Which pressure brings the density of AlGaSbAs (R3m) to 4.71 g/cm³, give or take 0.01 g/cm³? The answer comes from PBE calculations in GPAW. The data set covers 0, 1, 2 and 3 GPa and no intermediate settings.

The search opens with a run at 0 GPa, which gives 4.56 g/cm³. It is known that pressure raises the density. With the current value too low, the next setting is 1 GPa, and it gives 4.64 g/cm³. By a linear estimate from the last two runs, the target lies at about 1.9 GPa. Running at 2 GPa, the nearest available setting, gives 4.71 g/cm³. Since this lies within the tolerance of the target, no further runs are needed.